## Finding the strain along [100] under uniaxial stress that gives W2Mo2Te5S3 (Pm) a chosen density

For W2Mo2Te5S3 (Pm), the question is at which strain along [100] under uniaxial stress the density reaches 7.74 g/cm³, within 0.01 g/cm³. Calculations with r2SCAN+D3(BJ) in VASP answer it one run at a time. Only the following settings can be computed: -1.5, -0.75, 0, +0.75 and +1.5 %.

The first run, at 0 %, gives 7.78 g/cm³. With the current result too high, physics offers a clear hint: stretching a crystal usually lowers its density. Following that hint, the search moves to +0.75 %, which gives 7.74 g/cm³. This is close enough to the target of 7.74 g/cm³, so the search stops after two runs.